Finding the biaxial strain in the (0001) plane that gives W2Mo2Se5S3 (P3m1) a chosen band gap

This section looks for the biaxial strain in the (0001) plane at which the band gap of W2Mo2Se5S3 (P3m1) comes to 0.622 eV (to within 0.006 eV). The calculations use PBE+D3(BJ) in GPAW. Calculations can be run only at the following settings: -1.5, -0.75, 0, +0.75 and +1.5 %.

The search starts at 0 %. The result there is 0.634 eV. Too high, then. Since one run alone does not indicate the direction, we make a second at +1.5 % and obtain 0.529 eV. Between 0 % and +1.5 % the value passes through the target. A run at +0.75 %, within that range, gives 0.619 eV. The value lies inside the tolerance, so the search finishes with three runs. An interpolation between the runs puts the point of exactly 0.622 eV at roughly +0.600 %.